We look for the strain along [001] under uniaxial stress at which CoNi6Cu (P4/mmm) has a volume per atom of 11.022 Å³. A deviation of up to 0.004 Å³ is accepted. Each run is an EAM calculation with LAMMPS. Runs can be done at -1.6, -0.8, 0, +0.8 and +1.6 % and nowhere else. Any answer has to come from one of these settings.

Run 1 is at 0 % and gives 11.043 Å³.

So far the result is too high. From physics, stretching a crystal usually gives it more volume. The next setting is chosen on the side this points to. -0.8 % gives 11.022 Å³.

This value is close enough to the target of 11.022 Å³. The search took two runs.